**Finding the biaxial strain in the (010) plane that gives NbReMo2S8 (Imm2) a set band gap**

The biaxial strain in the (010) plane is sought at which the band gap of NbReMo2S8 (Imm2) comes to 0.83 eV (tolerance 0.02 eV). Method: GFN1-xTB in tblite. All structures had been relaxed with PBE+D3(BJ) first. Only the settings -1.5, -0.75, 0, +0.75 and +1.5 % are available for runs.

A first run at +1.5 % yields 0.65 eV. Since the first run, at an end setting, already gave a value that is too low, only one side is left. Next: +0.75 %, giving 0.75 eV. A linear estimate puts the target at about +0.15 %, so 0 % is next and gives 0.84 eV. This lies within the tolerance. Done after three runs.

The table lists every run above in order of execution.

```
strain (%)  band gap (eV)
1.5                  0.65
0.75                 0.75
0                    0.84
```